Suppose we need a crystal with a density of states near the Fermi level of 0.286 states/eV per atom, within 0.010 states/eV per atom, from a set of 9 films with (10-10) faces that contain carbon. Calculations with PBE in Quantum ESPRESSO are done for one candidate after another. Earlier calculations provide the mean nearest-neighbour distance of each candidate, and we list these values here.

```
candidate          crystal structure                    film  mean nearest-neighbour distance (Å)
ZrHfC2(10-10)                   R-3m                   5.7 Å                               2.1413
Ta3Mo3C2N4(10-10)                  –   8 Å, C at the surface                               2.1325
TaSiC2(10-10)                 P6_3mc                  11.1 Å                               1.9278
Nb2CO(10-10)                    R-3m                   5.5 Å                               2.0889
Hf3CN2(10-10)                  P-3m1                   5.6 Å                               2.0784
Nb2C(10-10)                CdI2 type                  16.3 Å                               2.1717
ZrTa2C3(10-10)                 P-3m1                   8.4 Å                               2.0944
Mo5P4C(10-10)                      –  14 Å, C at the surface                               2.3596
Hf2CO(10-10)                    R-3m                   5.6 Å                               2.1160
```

For films with (10-10) faces that contain carbon, a larger mean nearest-neighbour distance mostly goes with a higher density of states near the Fermi level, as earlier results show. We use this to choose among the candidates.

Starting with Hf3CN2(10-10), we obtain 0.497 states/eV per atom. This is too high, so we turn to a crystal with a smaller mean nearest-neighbour distance: TaSiC2(10-10), with 1.9278 Å. It gives 0.290 states/eV per atom. That settles the search: this crystal is the one that was looked for.